The question was which of 12 crystals that contain strontium had an elastic constant C12 of 36.4 GPa, within 4.0 GPa. The elastic constant C12 was calculated for one candidate at a time with AM05 in SIESTA.

Earlier calculations had provided the mean nearest-neighbour distance for every candidate. These values are given in the following table.

| candidate | mean nearest-neighbour distance (Å) |
|---|---|
| SrMg (CsCl type) | 3.58 |
| SrCu2S2 (I4/mmm) | 2.53 |
| SrMg2N2 (P4mm) | 2.17 |
| SrGeN2 (P4/nmm) | 2.05 |
| SrCd (CsCl type) | 3.45 |
| SrPd2 (cubic Laves) | 2.90 |
| SrTl (CsCl type) | 3.51 |
| SrHg (CsCl type) | 3.35 |
| SrSnO3 (cubic perovskite) | 2.22 |
| SrO (rock salt) | 2.57 |
| SrTiO3 (cubic perovskite) | 2.11 |
| BaSr2Nb3O9 (P-3m1) | 2.18 |

Among crystals that contain strontium, earlier results had shown that a larger mean nearest-neighbour distance was mostly accompanied by a lower elastic constant C12. I used this to choose the next candidate.

The calculation for SrSnO3, the first candidate, gave 69.8 GPa. Since the result was too high, the next candidate was chosen with a larger mean nearest-neighbour distance. This was SrO (2.57 Å), which gave 47.4 GPa. A straight line through the last two results gave about 2.74 Å for the mean nearest-neighbour distance at the target. The candidate left closest to this was SrPd2, at 2.90 Å, and it gave 78.1 GPa. The calculation for SrPd2 did not follow the rule of thumb and led away from the target, so the mean nearest-neighbour distance was not the only factor. Further candidates were then tried. To bring the value down, the search moved to a larger mean nearest-neighbour distance: SrCd, with 3.45 Å, gave 23.0 GPa. Based on a linear estimate from the last two results, the target corresponded to a mean nearest-neighbour distance of about 3.32 Å. Next came SrHg, the nearest remaining candidate (3.35 Å), which gave 37.0 GPa. This crystal met the target within the tolerance, which concluded the search after five runs.